Task: determine the biaxial strain in the (11-20) plane for which the minimum optical phonon frequency of LiO (P6_3/mmc) equals 127.2 cm⁻¹ to within 1.0 cm⁻¹, using r2SCAN calculations in the unnamed code. Calculations can only be run at the following settings: -1, 0, +1 and +2 %.

Starting at 0 %, the calculation gives 135.5 cm⁻¹.

The result is too high. To find the direction a second run is needed: at -1 % it gives 139.0 cm⁻¹.

A linear estimate from the last two runs puts the target near +2.4 %. We take the closest setting, +2 %, and obtain 116.1 cm⁻¹.

A straight line through the last two runs reaches the target at about +0.5 %. The nearest available setting is +1 %, which gives 127.2 cm⁻¹.

That is close enough to the target, so we stop here.